At which uniaxial strain along x does the pressure of Lu (hcp) reach -0.9 GPa, within 0.1 GPa? This is answered by calculations with PBE in the unnamed code. Calculations are available only at the following settings: -3, -2.5, -2, -1.5, -1, -0.5, +0.5, +1, +1.5, +2, +2.5 and +3 %.

We begin at +1 %, which yields -0.5 GPa. The present result is too high, and stretching a crystal lowers the pressure in it. This points to +3 % as the next setting. There the value comes out at -1.3 GPa. From the last two results a linear estimate of +2.00 % follows. The nearest available setting to this is +2 %, which gives -0.9 GPa. The deviation from the target is now within the tolerance. The search therefore ends after three runs.